This experiment determines, with PBEsol in CP2K, the biaxial strain in the (110) plane at which Ba2ZrHfO6 (P4/mmm) has a band gap within 0.005 eV of 3.163 eV. The protocol allows calculations at -2.4, -1.6, -0.8 and 0 % and at no intermediate or further settings.

Starting at −0.8 %, the calculation yields 3.141 eV. Too low. To learn which direction raises it, the next run is at 0 %, which gives 3.160 eV. This meets the target of 3.163 eV within the tolerance, and the search stops here.